At which biaxial strain in the (001) plane does the net spin moment per atom of Fe14CoNi (Cmmm) reach 2.20 μB, within 0.01 μB? PBEsol calculations in GPAW answer this. No setting other than -1, 0, +1 and +2 % can be run.

The run at +2 % comes first and returns 2.23 μB. The first run used an end setting of the range and its result was too high, so only settings on one side remain. The next is +1 %, which gives 2.20 μB. The result is close enough to 2.20 μB, and the search ends here.